# Band gap of CdS (zinc blende) as a function of shear strain between [001] and [110]

At which shear strain between [001] and [110] does the band gap of CdS (zinc blende) reach 0.922 eV, within 0.006 eV? Calculations with PBEsol in Quantum ESPRESSO answer this question. Only the following settings are available for the runs: 0, +1.5, +3 and +4.5 %.

A first run at 0 % results in 0.971 eV. Because the opening run already used the outermost setting and came out too high, the search could move in one direction only. The next run used +3 %, with the result 0.910 eV.

The results at 0 % and +3 % lie on either side of the target. The run at +1.5 % in between yields 0.941 eV. No setting reaches the target. The results for the neighbouring settings +1.5 % and +3 % lie on either side of 0.922 eV, but neither is within the tolerance. Closest is +3 %, at 0.910 eV. A straight line between the two results crosses 0.922 eV at about +2.4 %.